**Target maximum zone-centre phonon frequency without LO shift in crystals that contain tantalum: a candidate search**

Among 8 crystals that contain tantalum, one with a maximum zone-centre phonon frequency without LO shift of 864.7 cm⁻¹ (within 30.0 cm⁻¹) is sought. Candidates are calculated one after the other with PBEsol in VASP 6.6.1.

Earlier calculations provide volume per atom for all candidates, as summarised below.

| candidate | volume per atom (Å³) |
|---|---|
| TaFeSb (half-Heusler) | 17.0 |
| TaPd (CsCl type) | 16.3 |
| Mg2TaAlO6 (Fm-3m) | 10.9 |
| SrTaSbO6 (F-43m) | 13.6 |
| TaNi3 (I4/mmm) | 11.9 |
| TaPt (CsCl type) | 16.6 |
| TiTaRu2 (P4/mmm) | 14.8 |
| Zr2TaNbN4 (P-6m2) | 11.1 |

Previous results on crystals that contain tantalum were used as a guide. For these, a larger volume per atom has mostly been accompanied by a lower maximum zone-centre phonon frequency without LO shift. A first calculation for TaPd yields 93.8 cm⁻¹. The value is too low. A candidate with a smaller volume per atom, Zr2TaNbN4 at 11.1 Å³, was calculated next and yields 661.0 cm⁻¹. To bring the result up, Mg2TaAlO6 was tried, having a smaller volume per atom of 10.9 Å³. It gives 963.6 cm⁻¹. The search is concluded without a match. Based on the results so far and the selection rule used, the sought crystal should have a volume per atom between 10.9 Å³ and 11.1 Å³, but none of the untried candidates falls in that range. The closest result, 963.6 cm⁻¹, was obtained for Mg2TaAlO6.